Which number of layers gives SnSe2 (CdI2 type) the wanted ionisation energy

For SnSe2 (CdI2 type), the number of layers that gives an ionisation energy of 6.36 eV, within 0.01 eV, is sought here with HSE06@PBE in GPAW. The crystal structures had been relaxed with PBE+D3(BJ) before these calculations. Calculations can be carried out only at the following settings: 1, 2, 3 and 4 layers.

The first run, at 4 layers, gives 6.29 eV.
With the first run at the end of the available range and its result too low, all remaining candidates lie on one side. 2 layers is tried next and gives 6.36 eV.
Here the result falls within the tolerance, which concludes the search.